Finding the pressure that gives NbSO (Cmmm) a prescribed mean nearest-neighbour distance

Calculations with PET-OMAD-S in UPET 0.3.1 are used to determine the pressure at which the mean nearest-neighbour distance of NbSO (Cmmm) equals 2.1424 Å, within 0.0020 Å. The settings at which a calculation may be performed are restricted to 0, 3, 6 and 9 GPa.

First, the calculation is carried out at 0 GPa. The result is 2.1736 Å.

The next setting is fixed by the observation that pressure usually brings the atoms closer together. As the present value is too high, the run is made at 3 GPa. It gives 2.1631 Å.

A straight line through the last two runs reaches the target at about 8.9 GPa. The nearest available setting is 9 GPa, which gives 2.1413 Å.

Since this lies within the tolerance, no further run is needed.